Adjusting biaxial strain in the (11-20) plane to reach a given mean nearest-neighbour distance in LiO (P6_3/mmc)

At which biaxial strain in the (11-20) plane does LiO (P6_3/mmc) have a mean nearest-neighbour distance of 1.755 Å, within 0.002 Å? This is determined with PBEsol calculations in Quantum ESPRESSO. The available settings are limited to -3, -1.5, 0, +1.5 and +3 %. No other values can be run.

Starting at 0 % gives 1.787 Å.

The current value is too high, and stretching a crystal usually moves its atoms apart. The search therefore moves to -3 %. The result there is 1.755 Å. With this result inside the tolerance, the search ends. It took two runs.